A survey of crystals of space group P3m1 for a prescribed density of states near the Fermi level

Which of 10 crystals of space group P3m1 has a density of states near the Fermi level of 0.11 states/eV per atom, to within 0.01 states/eV per atom? To answer this, the density of states near the Fermi level is calculated with PBEsol in ABINIT 10.8.3 for one candidate at a time. Prior to these calculations, all structures were relaxed with PBE. Known values of the mean atomic mass for all candidates are collected in the table below.

```
candidate,mean atomic mass (u)
NbCrCN,43
NbWCN,76
Si6GePb,56
NbMoCN,54
Ge3C,57
Al2AsN,36
CoPd3Te2Se2,99
B2SbP3,39
ZrPbSbN,109
SiGe4Pb3,118
```

The choice is guided by a trend in earlier results for crystals of space group P3m1: those with a higher mean atomic mass mostly show a higher density of states near the Fermi level.

The first candidate is Ge3C, for which the density of states near the Fermi level comes out as 0.19 states/eV per atom.

Being too high, this value points to a crystal with a lower mean atomic mass. NbCrCN, with 43 u, is calculated next and gives 0.23 states/eV per atom.

Contrary to the rule of thumb, the calculation for NbCrCN moves the result away from the target, so factors other than the mean atomic mass must play a part. The search continues. To lower the result, the search moves to a lower mean atomic mass, selecting Al2AsN (36 u). The value obtained is 0.11 states/eV per atom.

With this value, the crystal meets the target of 0.11 states/eV per atom and the search is complete after three runs.